**Finding the biaxial strain in the (001) plane at which HfCdCu2O4 (C2/m) has the band gap we want**

Here is the question. At which biaxial strain in the (001) plane does the band gap of HfCdCu2O4 (C2/m) reach 1.085 eV, within 0.007 eV? We answer it with PBE calculations in CP2K 2026.2. There are runs at 0, +1, +2 and +3 %. Those are the only settings we can use.

Start with +1 %. The value comes out at 1.057 eV.

The result is too low. We need a second point to see the trend. At +3 % we get 0.953 eV.

From a straight line through the last two runs, the target sits at roughly +0.5 %. Running at 0 %, the closest option, gives 1.088 eV.

That result falls inside the tolerance. The search ends here, with three runs in total.